Calculations with PBE+D3(BJ) in the unnamed code are used to find the biaxial strain in the (0001) plane at which Ga4TeSe2S (P3m1) has a maximum zone-centre phonon frequency without LO shift of 318.3 cm⁻¹, to within 1.0 cm⁻¹. No settings other than -3.6, -2.4, -1.2 and 0 % were considered in the runs.

Starting at 0 %, a value of 309.9 cm⁻¹ is obtained. The first run was made at the extreme setting and gave a value that is too low, so only settings on one side remain. The next run, at -2.4 %, gives 325.5 cm⁻¹. Linear estimation from the last two results gives about -1.3 %. At -1.2 %, the nearest setting available, 317.8 cm⁻¹ is obtained. With this, the tolerance is satisfied. In total, three runs were made.